**Screening crystals that contain oxygen for a target effective hole mass**

To find a crystal among 10 crystals that contain oxygen whose effective hole mass equals 0.4 mₑ within 0.1 mₑ, we calculated the effective hole mass candidate by candidate using r2SCAN in the unnamed code. The following table gives, for each candidate, the band gap known from earlier calculations.

```
candidate,band gap (eV)
ScAl2InO6 (P-3m1),3.65
V2In4O7 (P-3m1),0.54
LaAl2RuO6 (R32),1.09
HfGeO4 (Pmn2_1),2.82
Ti2Sn3O10 (P4_2/mnm),2.26
Zr2HfTiO8 (Immm),2.98
Bi4PIO4 (C2/m),0.75
WPb3BrClO5 (Cmcm),2.77
LaYV2O8 (I-4),3.23
Lu2VAsO8 (I-4m2),3.83
```

For crystals that contain oxygen, a larger band gap has mostly been found alongside a larger effective hole mass in earlier results, which informed the order in which candidates were examined.

1. The search started with Lu2VAsO8, whose effective hole mass comes out as 5.7 mₑ.
2. As the value lies above the target, the search continued with V2In4O7, which has a smaller band gap of 0.54 eV and gives 0.2 mₑ.
3. A straight line through the last two results puts the target at a band gap of about 0.66 eV. Of the candidates left, Bi4PIO4 comes nearest, with 0.75 eV. It gives 0.7 mₑ.

Taken together with the rule that guided the search, the results so far place the desired crystal at a band gap between 0.54 eV and 0.75 eV. None of the candidates that remain untried falls within this interval, so the search ends here without a match. The closest value obtained was that of V2In4O7, at 0.2 mₑ.